**A target lattice thermal conductivity at 300 K among crystals of two elements**

This section searches 15 crystals of two elements for a lattice thermal conductivity at 300 K of 110.6 W/(m K), with a tolerance of 3.0 W/(m K). The calculations use PBEsol in VASP 6.6.1 and proceed candidate by candidate. The table below lists the Debye temperature of each candidate, as known from earlier calculations.

```
candidate	structure	elastic Debye temperature (K)
Si7Ge	I-42m	567
HfS2	Fd-3m	267
InP	wurtzite	293
Be2C	antifluorite	1683
OsAs2	Pnnm	435
LaCl3	P6_3/m	246
Al2S3	R-3c	564
Si9Ge	I-4	578
SiO2	rutile	1170
Na2O	antifluorite	497
GeO2	I4_1/amd	610
Al2O3	R-3c	1008
Li2O	antifluorite	971
K2O	antifluorite	289
InP	P4_2/mnm	242
```

Among crystals of two elements, a higher Debye temperature has mostly gone with a higher lattice thermal conductivity at 300 K in earlier results. The search uses this to choose among the candidates.

The search starts with InP (wurtzite). The result is 57.6 W/(m K). The next candidate, Al2O3, has a higher Debye temperature of 1008 K, since the last result was too low. It gives 34.7 W/(m K). For Al2O3, the value moved the wrong way. So the Debye temperature does not decide the matter alone. The search proceeds. Since the value is too low, the next candidate should have a higher Debye temperature. For Be2C (1683 K), the result is 111.4 W/(m K). This lies within the tolerance. This crystal is the one that was sought.